## Looking through crystals of three elements for a set value of minimum direct gap

Which of these 12 crystals of three elements reaches a minimum direct gap of 6.144 eV, within 0.200 eV? We find out by running PBEsol in VASP on one candidate after another. The table lists the mean nearest-neighbour distance of each candidate, as known from earlier calculations.

| candidate | structure | mean nearest-neighbour distance (Å) |
|---|---|---|
| BaCaF4 | R-3m | 2.41 |
| NbAlF8 | Amm2 | 1.77 |
| Pb4TeSe3 | C2/m | 3.07 |
| Pb8Te7S | Pmmm | 3.14 |
| Re2MoSe4 | P1 | 2.52 |
| Hf5SiN8 | F-43m | 2.00 |
| MgZn3Se4 | P-4m2 | 2.46 |
| Cd4HgSe5 | I-4 | 2.64 |
| Li2SO4 | Fddd | 1.63 |
| AlAuS2 | R-3m | 2.31 |
| Be5SeS4 | I-4m2 | 2.11 |
| Mg6Se5S | P3m1 | 2.53 |

Earlier results for crystals of three elements show that those with a larger mean nearest-neighbour distance mostly have a smaller minimum direct gap. We use this to guide the choice.

The first candidate, Hf5SiN8, comes out at 1.095 eV.

That is too low, so next we take a crystal with a smaller mean nearest-neighbour distance: Li2SO4, whose mean nearest-neighbour distance is 1.63 Å. It gives 6.140 eV.

Close enough to 6.144 eV. This crystal is the one we were after.